The question is which of 8 crystals of space group Pnma has a minimum direct gap of 2.41 eV, to within 0.20 eV. The minimum direct gap is calculated for one candidate at a time with FLEUR MaX-R8.1 at the WC level. The calculations start from structures that had been relaxed with PBE. The table below gives the mean atomic mass of each candidate, which is known in advance.

```
candidate,mean atomic mass (u)
InBiO3,74.4
SrCaSi,51.9
LaF3,49.0
LaInO3,60.3
SnS,75.4
CaH2,14.0
Na2Te,57.9
YF3,36.5
```

The choice is guided by earlier results for crystals of space group Pnma, in which the minimum direct gap is mostly smaller where the mean atomic mass is higher.

The first candidate is LaInO3, whose minimum direct gap comes out at 2.63 eV. As the result exceeds the target, the next candidate should have a higher mean atomic mass. InBiO3, with 74.4 u, yields 2.36 eV. This is the crystal that was looked for, and no further candidates need be examined.